Finding the share of P replaced by As at which AlB2SbP2 (P3m1) reaches a target density

Calculations with PBEsol in the unnamed plane-wave code are used to find the share of P replaced by As at which the density of AlB2SbP2 (P3m1) equals 4.452 g/cm³ to within 0.050 g/cm³. Within this work, runs are possible at 0, 25, 50, 75 and 100 % and at no other settings.

First, 25 % is tried, giving 4.153 g/cm³. Since the value is too low and one run alone cannot show the direction, a second run follows at 75 %, giving 4.669 g/cm³. Linear estimation from the last two runs gives about 54 %. Of the available settings, 50 % lies nearest, and it yields 4.420 g/cm³. Here the tolerance is met, and the search stops after three runs in total.